Exercise: find the strain along [001] under uniaxial stress for which the mean nearest-neighbour distance of HfTi2V3N6 (C2/m) equals 2.022 Å to within 0.002 Å. We use PET-OMAD-S, as implemented in UPET 0.3.1. Only the settings -2, -1, 0, +1 and +2 % are available for the calculations.

The first run is at 0 %. It gives 2.048 Å.

We have a value that is too high. It is known that stretching a crystal usually moves its atoms apart. That points the search toward -1 %. With -1 % we obtain 2.035 Å.

A straight line through the last two runs reaches the target at about -2.0 %. The nearest available setting is -2 %. It gives 2.022 Å.

This lies within the tolerance, so we are done.